For BaTiO3 (cubic perovskite), I searched for the pressure that brings the change in volume per atom to -4.48 % ± 0.30 %. All runs used rigid-ion Morse in LAMMPS 22 Jul 2025. In this setup, runs are possible only at 4, 8, 12 and 16 GPa.

At 12 GPa, the first result was -6.15 %. With the value too low and only one run done, I chose 8 GPa as a probe. It gave -4.33 %. The result lies within the tolerance of the target, so no further runs are needed.